Which of 16 crystals that contain lutetium has a formation energy of -3.51 eV/atom, within 0.10 eV/atom? Candidates are calculated one by one, using WC in SIESTA 5.4.2. Previous calculations provide the volume per atom for each candidate, as follows.

```
candidate,structure,volume per atom (Å³)
Li2Lu,cubic Laves,21.61
LuYO3,I4/mcm,13.64
LuScV2O8,I-4m2,12.17
Lu2Ga3In3,Pmm2,20.70
LuScO3,I4/mcm,13.03
Cs2LiLuCl6,R-3m,28.14
Lu2Zn3In3,Pmm2,19.94
Lu2Al3In3,Pmm2,20.56
Li2LuYF8,I-4,11.78
Rb2LiLuCl6,R-3m,27.09
LuTaO4,C2/c,11.71
LuInO3,C2/m,13.72
LaLuAl2O6,Imm2,10.48
LaLuO3,P3m1,14.33
LuZrHf2,Pmm2,22.87
Lu2In3Sn3,Pmm2,24.15
```

In crystals that contain lutetium, earlier calculations show the formation energy tending to be higher when the volume per atom is larger. Candidates are chosen with this in mind. We began with Lu2Zn3In3, which gives -0.29 eV/atom. Being too high, this points towards a smaller volume per atom. The candidate LaLuAl2O6, with a volume per atom of 10.48 Å³, gives -3.45 eV/atom. This is the crystal sought, and the search ends after two runs.